At which strain along [001] under uniaxial stress does the band gap of TiO2 (Pbcn) reach 5.33 eV, within 0.01 eV? Calculations with r2SCAN0 in the unnamed plane-wave code answer this. Each crystal structure had been relaxed with PBEsol beforehand. Calculations are available only at the following settings: -1.5, -1, -0.5 and 0 %.

Starting at 0 %, the run gives 5.27 eV.

Starting at an extreme setting gave a value below the target. The remaining candidates therefore all lie on one side, and -1 % is tried next. The result is 5.33 eV. The result is close enough to the target of 5.33 eV, and the search stops here.